The question here concerns SiO2 (P3_121): for what pressure is its maximum zone-centre phonon frequency without LO shift equal to 1121.71 cm⁻¹, within 0.80 cm⁻¹? I address it with PBE, as implemented in Quantum ESPRESSO. The available data are limited to the settings 0, 3, 6 and 12 GPa.

A first calculation at 0 GPa yields 1133.24 cm⁻¹.

I began at one end of the range of settings, and the result there was too high. All remaining candidates lie on the opposite side, so the second run uses 3 GPa. It gives 1122.24 cm⁻¹. That is close enough to 1121.71 cm⁻¹, and the search is complete.